## Finding the biaxial strain in the (001) plane that sets the minimum direct gap of ThGeO4 (I4_1/a)

For ThGeO4 (I4_1/a), the biaxial strain in the (001) plane is changed until the minimum direct gap is 4.945 eV, within 0.010 eV. All runs are done with r2SCAN in the unnamed code. Only the values -1.5, -0.75, 0, +0.75 and +1.5 % can be sampled in the calculations.

We start at +1.5 %. The result is 4.724 eV. Run one used the outermost setting, and the value came out too low. The remaining settings are all on one side. The search moved to 0 %. This run gave 4.880 eV. From a straight line through the last two points, the target lies at about −0.63 %. The run at −0.75 % gives 4.939 eV. This meets the target of 4.945 eV within the tolerance. The search ends.